Finding a target mean nearest-neighbour distance for SiGe7 (P3m1) by varying the biaxial strain in the (0001) plane

Here we search for the biaxial strain in the (0001) plane that gives SiGe7 (P3m1) a mean nearest-neighbour distance of 2.4799 Å, with a tolerance of 0.0010 Å, by running PBE calculations in CP2K. Runs are available at 0, +1, +2 and +3 % and at no other settings.

To begin, we try 0 %. The result is 2.4691 Å. A value that is too low can be corrected with some basic physics: stretching a crystal usually moves its atoms apart. So we move to +2 %. This gives 2.4904 Å. From a linear estimate through the last two runs we get about +1.0 %, so we run at the nearest available setting, +1 %. It gives 2.4804 Å. That is within the tolerance, and no further runs are needed.